Which biaxial strain in the (001) plane brings NiMo (P4/mmm) to the wanted maximum zone-centre phonon frequency without LO shift

Here is how I looked for the biaxial strain in the (001) plane that brings the maximum zone-centre phonon frequency without LO shift of NiMo (P4/mmm) to 251 cm⁻¹, within 1 cm⁻¹. All runs used PBEsol in VASP. Only -0.8, 0, +0.8 and +1.6 % are available as settings for these runs.

The run at 0 % came first, with 247 cm⁻¹.

Too low, but with only one run I couldn't tell which way to move. A second run at −0.8 % gave 254 cm⁻¹.

Neither of the adjacent settings −0.8 % and 0 % gets within the tolerance, although 251 cm⁻¹ lies between what they give. The best of them is −0.8 %, with 254 cm⁻¹. By linear interpolation the target would be reached at about −0.46 %, which is not one of the available settings.